Which of 12 crystals of space group P6/mmm comes to a linear thermal expansion coefficient at 300 K of 6.98 ×10⁻⁶/K, within 0.30 ×10⁻⁶/K, was determined through successive PET-OMAD-S calculations in UPET 0.3.1, one candidate per run.

Values of the formation energy from earlier calculations are available for all candidates and are given in the table.

```
candidate  formation energy (eV/atom)
HfTa3B8                         -0.81
Mg3TiB8                         -0.34
Hf3TiB8                         -1.05
YCu5                            -0.18
MgSc3B8                         -0.70
SrZn5                           -0.22
YZr3B8                          -0.97
Hf3TaB8                         -0.98
Mg3ScB8                         -0.32
HfAl3B8                         -0.25
Hf3NbB8                         -0.99
AlB2                            -0.04
```

Earlier results for crystals of space group P6/mmm show that those with a higher formation energy mostly have a larger linear thermal expansion coefficient at 300 K, and this trend guided the choice.

The search begins with Hf3TiB8, which gives 6.00 ×10⁻⁶/K.

The result lies below the target, and the search moves to a higher formation energy. For Hf3TaB8 (-0.98 eV/atom) the calculation yields 6.62 ×10⁻⁶/K.

Drawing a straight line through the last two points suggests a formation energy of roughly -0.94 eV/atom, and YZr3B8, at -0.97 eV/atom, is the closest candidate left. Its value is 5.55 ×10⁻⁶/K.

Against the general tendency, YZr3B8 lies further from the target, indicating that other factors besides the formation energy play a part. Since the value falls short of the target, the next candidate is MgSc3B8, whose formation energy is higher at -0.70 eV/atom. Its result is 6.90 ×10⁻⁶/K.

Its result meets the target of 6.98 ×10⁻⁶/K within the tolerance, which identifies it as the crystal sought.